### Which of the crystals that contain titanium has the density we want

Here we have 13 crystals that contain titanium, and we want the one whose density is 9.67 g/cm³, within 0.20 g/cm³. We'll compute density candidate by candidate with SevenNet-l3i5 in SevenNet 0.13.0. The table below gives the mean atomic mass for all candidates, known in advance.

| candidate | mean atomic mass (u) |
|---|---|
| Hf2Ti2CN3 (R-3m) | 63.3 |
| ZrTi5N6 (C2/m) | 34.6 |
| TiC2O6 (C2) | 18.7 |
| TiSi3O8 (C2) | 21.7 |
| Ti4CN (I-4m2) | 36.2 |
| Sr2ZrTiO6 (P4/mcc) | 41.0 |
| ZrHfTi2O8 (Pmmm) | 41.1 |
| TiMoN (Imma) | 52.6 |
| Hf3TiO8 (Pmm2) | 59.3 |
| Ti6InSn (Pm-3) | 65.1 |
| Ti4AlN3 (P6_3/mmc) | 32.6 |
| TiMnO3 (R-3) | 30.2 |
| TiRuCN (P4/mmm) | 43.7 |

In crystals that contain titanium, the trend from earlier results is that the density is mostly higher where the mean atomic mass is higher. We'll let that guide the choice.

Our first calculation is for ZrHfTi2O8, and it gives 5.76 g/cm³. This is too low. A crystal with a higher mean atomic mass is next. This is Hf2Ti2CN3, with a mean atomic mass of 63.3 u. It gives 9.65 g/cm³. That matches the target of 9.67 g/cm³ within the tolerance, so this crystal is the one we wanted.